Which of these 11 crystals of space group Pmn2_1 has a Debye temperature of 1107.89 K, within 20.00 K? We find out by calculating one candidate after another with PBEsol in VASP.

Known mean nearest-neighbour distances of the candidates, from earlier calculations:

| candidate | mean nearest-neighbour distance (Å) |
|---|---|
| AlHO2 | 1.3610 |
| Cd2TeS | 2.5958 |
| TiWN | 2.0591 |
| FeAsI | 2.4062 |
| GaAlP2 | 2.3581 |
| GaAlN2 | 1.9022 |
| K2Na2PCl | 2.9664 |
| RuSO | 1.8690 |
| Ga2AsCl | 2.4256 |
| AlCuSe2 | 2.3571 |
| GaAlAs2 | 2.4527 |

In earlier results for crystals of space group Pmn2_1, mean nearest-neighbour distance and Debye temperature mostly move in opposite directions: a larger mean nearest-neighbour distance, a lower Debye temperature. That tells us where to look.

1. The first crystal calculated is GaAlAs2. Result: 348.55 K.
2. Below target. Next is RuSO, with a smaller mean nearest-neighbour distance of 1.8690 Å. Result: 581.68 K.
3. Since that is too low, we pick a crystal with a smaller mean nearest-neighbour distance, namely AlHO2 at 1.3610 Å. It gives 1116.92 K.

This is the crystal that was sought, with a value matching 1107.89 K.